This section finds the pressure at which the density of Y2TaNbO8 (P2) comes to 7.13 g/cm³, within 0.02 g/cm³, using calculations with LDA in SIESTA 5.4.2. Calculations are available only at 0, 4, 8 and 12 GPa.

Starting at 12 GPa, the result is 7.28 g/cm³.

So far the value is too high. It is known that pressure raises the density, and this points to 4 GPa as the next setting. The calculation there gives 6.99 g/cm³.

By a linear estimate from the last two runs, the target lies at about 7.9 GPa. The closest setting that can be used is 8 GPa, and it gives 7.14 g/cm³.

The result is within the tolerance, and with that the search is complete after three runs.

Each of the runs described so far appears in the table below, in the order in which it was carried out.

```json
[
  {"pressure (GPa)": 12, "density (g/cm³)": 7.28},
  {"pressure (GPa)": 4, "density (g/cm³)": 6.99},
  {"pressure (GPa)": 8, "density (g/cm³)": 7.14}
]
```